The pressure giving a minimum direct gap of 3.413 eV ± 0.006 eV for AlBiO3 (R3c) is sought. Runs are made with r2SCAN in VASP. Geometries: relaxed earlier with PBEsol. Calculations can be carried out at 0, 2.5, 5 and 10 GPa and at no other settings.

At 0 GPa, 3.482 eV is obtained. With the first value too high and the first setting already at the edge of the range, all remaining candidates lie on one side. The run at 5 GPa followed, giving 3.415 eV. The value is within the tolerance, and the search was stopped here, after two runs.